The question is which of 8 crystals of space group P4mm that contain platinum has a volume per atom of 14.63 Å³, within 0.30 Å³. We calculate the volume per atom with PBE in VASP 6.6.1, one candidate at a time.

The mean atomic mass of every candidate is known in advance, so here it is.

| candidate | mean atomic mass (u) |
|---|---|
| Ti2ZnPt | 89.0 |
| AlAgPtIr | 130.5 |
| La3Co4Pt2Ge6 | 98.6 |
| FeCo2Ni4Pt | 75.4 |
| Hf2ZnPt | 154.4 |
| Zr2ZnPt | 110.7 |
| MnFeNiPt | 91.1 |
| FeNi4Cu2Pt | 76.6 |

Among crystals of space group P4mm that contain platinum, a higher mean atomic mass has mostly gone with a larger volume per atom in earlier results, so we can use the mean atomic mass as a guide.

The first candidate is FeNi4Cu2Pt, which gives 11.94 Å³. We're under the target, so the next candidate should have a higher mean atomic mass. La3Co4Pt2Ge6 has 98.6 u, and it comes out at 18.09 Å³. The linear estimate says a mean atomic mass of about 86.2 u. The best match left is Ti2ZnPt, with 89.0 u, and it comes out at 15.78 Å³. So where does that leave us? Going by the results so far and the rule we used to steer the search, the crystal we want should have a mean atomic mass somewhere between 76.6 u and 89.0 u. None of the candidates we haven't tried yet falls in that window. The closest we got was Ti2ZnPt, at 15.78 Å³, so after three runs this is where the search ends without a match.